Which strain along [0001] under uniaxial stress yields the wanted minimum direct gap for BN (P6_3/mmc)

Task: find the strain along [0001] under uniaxial stress at which the minimum direct gap of BN (P6_3/mmc) reaches 3.12 eV, within 0.01 eV. Calculations with LDA in SIESTA 5.4.2 answer this. At -1.5, -0.75, 0, +0.75 and +1.5 % a run is possible, and at no other setting.

The first run, at −0.75 %, gives 3.14 eV. That is too high. One run cannot show which way to go, so a second one follows at 0 %. It gives 3.18 eV.

Moving that way was a mistake. A run at −1.5 %, on the other side, yields 3.12 eV. This lies within the tolerance. Done in three runs.